# The Debye temperature across crystals of three elements and the search for a match

Among 11 crystals of three elements, we look for one with a Debye temperature of 228.3 K, within 20.0 K, calculating the Debye temperature with SevenNet-0 in SevenNet for one candidate at a time.

For reference, the table below lists the mean nearest-neighbour distance of each candidate, taken from earlier calculations.

```
candidate	structure	mean nearest-neighbour distance (Å)
InFeO3	cubic perovskite	2.0830
Ba2GeTe3	P-3m1	3.3246
Mg4CdO5	Immm	2.1183
NiP2O6	P-31m	1.7667
Zr3MoN4	P-6m2	2.2622
YTaO4	I4_1md	2.0200
LaZnGa	P-6m2	2.8485
Nb8CN7	P-3m1	2.2036
V3MoO8	Cm	1.8895
TaWMo2	Heusler	2.7762
TaNbCo4	P-6m2	2.5042
```

Earlier results for crystals of three elements show that those with a larger mean nearest-neighbour distance mostly have a lower Debye temperature, and we use this to guide the choice among them.

For InFeO3, the first candidate, we obtain 365.4 K.

Since the value is too high, the next candidate should have a larger mean nearest-neighbour distance. We chose Zr3MoN4, with 2.2622 Å, and found 475.5 K.

Against expectation, the value for Zr3MoN4 moved away from the target, so the mean nearest-neighbour distance is only part of the picture. We continue nonetheless. Being above the target, this calls for a candidate with a larger mean nearest-neighbour distance. LaZnGa, at 2.8485 Å, gives 149.3 K.

Following a straight line through the previous two results, the target lies at a mean nearest-neighbour distance of about 2.7065 Å. We therefore take TaWMo2, whose mean nearest-neighbour distance of 2.7762 Å is closest among the rest, and obtain 236.9 K.

That result lies within the tolerance, which makes this crystal the one sought. The search took four runs in total.